Calculations with PBE+D3(BJ), carried out in VASP, are used to find the strain along [100] under uniaxial stress that brings the density of In2PBr (Pmn2_1) to 4.780 g/cm³, within 0.004 g/cm³. The data cover the settings -1.5, 0, +1.5 and +3 % and no others.

Starting at -1.5 % yields 4.813 g/cm³. It is known that stretching a crystal usually lowers its density. With the current value too high, the next run uses +1.5 % and yields 4.752 g/cm³. Drawing a straight line through the two latest results puts the target near +0.1 %. At 0 %, the nearest setting, the result is 4.782 g/cm³. Here the result is close enough to 4.780 g/cm³ to fall within the tolerance, which ends the search.

Listed in order of execution, the runs are as follows.

| strain (%) | density (g/cm³) |
|---|---|
| -1.5 | 4.813 |
| 1.5 | 4.752 |
| 0 | 4.782 |